Which pressure gives the density we want for Al2Ga6TeSe7 (P3m1)

This search looks for the pressure at which the density of Al2Ga6TeSe7 (P3m1) hits 4.77 g/cm³ to within 0.04 g/cm³, using PBE+D3(BJ) as implemented in GPAW 26.7.0. Only 0, 2, 4 and 8 GPa are available as settings for a run.

Starting point: 4 GPa, which gives 5.21 g/cm³.

Our last value was too high, and since pressure raises the density, we know where to look next. The run at 0 GPa gives 4.74 g/cm³. 4.74 g/cm³ at 0 GPa meets the target of 4.77 g/cm³, so we stop here after two runs.